# CsSnBr3 (cubic perovskite): pressure required for a given shortest interatomic distance

Problem: at which pressure does the shortest interatomic distance of CsSnBr3 (cubic perovskite) reach 2.914 Å, within 0.020 Å? Calculations with PBE in the unnamed code answer this. The calculations are restricted to the settings -2, -1, 0, 0.9, 2.1, 4.5, 9, 15, 22.5 and 30 GPa.

The first run, at 0 GPa, gives 2.948 Å. The value so far is too high. Since pressure usually brings the atoms closer together, the next run uses 9 GPa. It gives 2.704 Å. A straight line through the last two runs reaches the target at about 1.25 GPa. The nearest available setting is 0.9 GPa, which gives 2.907 Å. This meets the target 2.914 Å within the tolerance. The search ends, having taken three runs.